This section finds the thickness of a film with (10-10) faces at which AlAs (wurtzite) has an electron affinity of 3.809 eV, within 0.020 eV. The runs use PBE+D3(BJ)+SOC in GPAW. The structures used here come from an earlier relaxation with r2SCAN. Values can be obtained at 3.5, 7, 10.5 and 14 Å, but not in between.

The first run, at 10.5 Å, gives 3.757 eV. This is too low. One run does not show which way to go. So a second run is made at 14 Å. It gives 3.817 eV. The search ends here. At 14 Å, the value is 3.817 eV, within the tolerance. It took two runs.